# Dependence of the shortest interatomic distance of Ti (hcp) on pressure

The aim is to find the pressure at which the shortest interatomic distance of Ti (hcp) reaches 2.897 Å, within 0.004 Å. Calculations with PBE in the unnamed code are used to answer this. Because the runs were restricted to -2, -1, 0, 3, 15, 30, 50, 75 and 100 GPa, intermediate settings are not considered here.

At 0 GPa, the initial calculation yields 2.880 Å.

It is known that pressure usually brings the atoms closer together. With the current value too low, the search therefore continues at -2 GPa, where the result is 2.896 Å. Since the target of 2.897 Å is met within the tolerance, the search stops here.